Among 15 crystals that contain iodine, the crystal with a density of 4.370 g/cm³, within 0.100 g/cm³, was searched for by calculating candidates individually with LDA in CP2K 2026.2.

The following table gives the known mean atomic mass of each candidate.

| candidate | structure | mean atomic mass (u) |
|---|---|---|
| CsI | CsCl type | 129.9 |
| Na3I2Br | P4/mmm | 67.1 |
| MnBiSe2I | C2/m | 109.8 |
| TiIN | Pmmn | 62.9 |
| InCuI3Br | Cm | 106.5 |
| AgBiAsI | R3m | 129.7 |
| SbI3 | P-31m | 125.6 |
| ZrI4 | P2/c | 119.8 |
| GaCuI3Br | Cm | 99.0 |
| ScGeSe2I | I-4m2 | 80.5 |
| CaZrI2O2 | P4mm | 69.5 |
| CdPbI4 | P3m1 | 137.9 |
| LaYGeI2 | P2/m | 110.8 |
| Mg4SbI2N | I-4m2 | 60.8 |
| IN2O | R-3m | 42.7 |

Among crystals that contain iodine, earlier results show that a higher mean atomic mass generally goes with a higher density. This trend guided the choice of candidates.

The search started with LaYGeI2, yielding 5.593 g/cm³. The result lies above the target. The next candidate, ScGeSe2I, has a lower mean atomic mass (80.5 u) and gave 4.641 g/cm³. A linear estimate based on the two latest results puts the target near a mean atomic mass of 71.9 u. The nearest remaining candidate is CaZrI2O2, with 69.5 u, which yielded 5.442 g/cm³. The calculation for CaZrI2O2 moved the result in the wrong direction, showing that other factors besides the mean atomic mass play a part. The search went on. Since the value was too high, Mg4SbI2N was calculated next, its mean atomic mass of 60.8 u being lower. The result was 4.337 g/cm³. As the value lies within the tolerance, this is the crystal sought, found after four runs.